Target: a volume per atom of 28.95 Å³, within 0.60 Å³, among 10 crystals of space group R3m. Each candidate is calculated with r2SCAN in VASP, one after the other. The table below gives the known mean atomic mass for every candidate.

```json
[
  {"candidate": "ZnInAsTe", "mean atomic mass (u)": 95.7},
  {"candidate": "Zr6GeSnC6", "mean atomic mass (u)": 57.9},
  {"candidate": "HfTiTa2Si4", "mean atomic mass (u)": 87.6},
  {"candidate": "AlAuSe2", "mean atomic mass (u)": 95.5},
  {"candidate": "TaCu3Se3S", "mean atomic mass (u)": 80.1},
  {"candidate": "Zr3VC2N2", "mean atomic mass (u)": 47.1},
  {"candidate": "CaTiO3", "mean atomic mass (u)": 27.2},
  {"candidate": "Ta2Si3C5", "mean atomic mass (u)": 50.6},
  {"candidate": "KPO3", "mean atomic mass (u)": 23.6},
  {"candidate": "NaScPBr", "mean atomic mass (u)": 44.7}
]
```

Earlier results for crystals of space group R3m show that those with a higher mean atomic mass mostly have a larger volume per atom. The search uses this to choose the next candidate. First calculated is CaTiO3. Its volume per atom comes out as 11.59 Å³. With the value too low, ZnInAsTe follows, with a higher mean atomic mass of 95.7 u. It yields 28.60 Å³. This crystal meets the target of 28.95 Å³, found after two runs.